### A crystal with a set minimum direct gap among crystals of space group P-6m2

Goal: among 10 crystals of space group P-6m2, one with a minimum direct gap of 1.780 eV, within 0.100 eV. Candidates run one by one with LAK in VASP 6.6.1. Relaxation of the structures was done earlier, with PBEsol.

Known mean atomic mass of the candidates:

```
candidate  mean atomic mass (u)
GeSnO4                       43
Y2ScAlO6                     35
Mn2TeSe                      79
ScZn2Te3F                    83
SiGeO4                       27
Y7GaN8                       50
ScZn2Se3F                    62
HfGeO4                       53
Rb6CuAuO2                    81
ScZn2S3F                     42
```

Among crystals of space group P-6m2, a higher mean atomic mass has mostly gone with a smaller minimum direct gap in earlier results. The choice follows this.

Y2ScAlO6 first: 3.720 eV. To bring the result down, ScZn2Se3F was tried, having a higher mean atomic mass of 62 u. It gives 1.793 eV. This is the crystal sought, found after two runs.